The question is which pressure brings the volume per atom of Ga2O3 (corundum) to 9.38 Å³ within 0.01 Å³. It is answered by runs with LDA in the unnamed code. Results can be obtained at -2, -1, 0, 0.9, 2.1, 4.5, 9, 15, 22.5 and 30 GPa only.

A first calculation at 0 GPa yields 9.41 Å³. So far the value is too high. It is known that pressure lowers the volume per atom. This points to 0.9 GPa as the next setting. The result is 9.38 Å³. This lies within the tolerance. The search ends after two runs.